Sought: the pressure that gives VZn3 (Cu3Au type) a Debye temperature of 454 K, within 2 K. All runs were made with PBEsol in VASP. No settings other than 0, 2, 4 and 8 GPa were considered in the calculations.

The first run, at 0 GPa, gives 436 K.

A value that was too low was obtained in the first run, which used one of the two extreme settings. The remaining candidates all lay on one side, and 4 GPa was taken next. The result was 454 K. This value lies within the tolerance, so the search was concluded after two runs.